Using LDA in SIESTA 5.4.2, we calculate the minimum direct gap of 11 films that contain gallium one by one until one reaches 0.95 eV, within 0.03 eV. For each candidate, the mean nearest-neighbour distance is already known from previous calculations:

| candidate | crystal structure | film | mean nearest-neighbour distance (Å) |
|---|---|---|---|
| AlGa2As3(11-20) | – | 8 Å, As at the surface | 2.43 |
| GaInSb2(11-20) | P3m1 | 8.9 Å | 2.67 |
| GaInBiSb(11-20) | R3m | 9.1 Å | 2.72 |
| GaCuSe2(110) | I-42d | 7.9 Å | 2.36 |
| GaAs(110) | zinc blende | 8.0 Å | 2.43 |
| Al2Ga4Sb3As3(11-20) | – | 8 Å, Sb at the surface | 2.47 |
| Sc2Ga3N5(110) | – | 8 Å, Sc at the surface | 2.06 |
| GaInTe5(100) | I-4 | 7.9 Å | 2.67 |
| GaSb(110) | zinc blende | 8.6 Å | 2.63 |
| AlGaInAs3(100) | – | 8 Å, As at the surface | 2.47 |
| Ga3As2P(11-20) | P3m1 | 3.9 Å | 2.35 |

Within films that contain gallium, the minimum direct gap has mostly been smaller where the mean nearest-neighbour distance is larger, according to earlier results. This rule, limited to films that contain gallium, steers the choice of candidates.

1. We begin with AlGa2As3(11-20). Its minimum direct gap comes out as 1.43 eV.
2. The value is too high. A larger mean nearest-neighbour distance should help, so GaInTe5(100) (2.67 Å) is next. Its result is 0.97 eV.

This crystal meets the target of 0.95 eV, and the search stops after two runs.